This section searches 12 crystals that contain ruthenium for a crystal with a mean nearest-neighbour distance of 2.6191 Å, allowing a deviation of 0.0060 Å. Calculations with r2SCAN in the unnamed code are carried out for one candidate after another. The mean atomic mass of each candidate is already known and is listed in the table below.

```
candidate	mean atomic mass (u)
RhRu5 (Pmm2)	101.38
IrRu3 (P-6m2)	123.86
V5Ru (Cmmm)	59.30
TaAl3Ru2 (P4mm)	77.34
TiAgRhRu (F-43m)	89.93
IrRu2 (CdI2 type)	131.45
Al3NiCuRu (P3m1)	50.71
PtRu2 (P-62m)	132.41
ZrRuAs (P-62m)	89.07
TaAlRhRu (P4mm)	102.98
ZrRu (CsCl type)	96.15
MnCo2Ni2Pt2Ru (P4/mmm)	97.68
```

For crystals that contain ruthenium, earlier results show a general trend: where the mean atomic mass is higher, the mean nearest-neighbour distance is mostly larger. This trend guides the choice. For the first candidate, PtRu2, the calculated mean nearest-neighbour distance is 2.6797 Å. Since the result is above the target, a crystal with a lower mean atomic mass is chosen next. This is IrRu3, whose mean atomic mass is 123.86 u, and its result is 2.6393 Å. The result lies above the target, so the search turns to TaAlRhRu, whose mean atomic mass of 102.98 u is lower. Its calculated value is 2.6171 Å. This crystal meets the target of 2.6191 Å within the tolerance, and the search ends after three runs.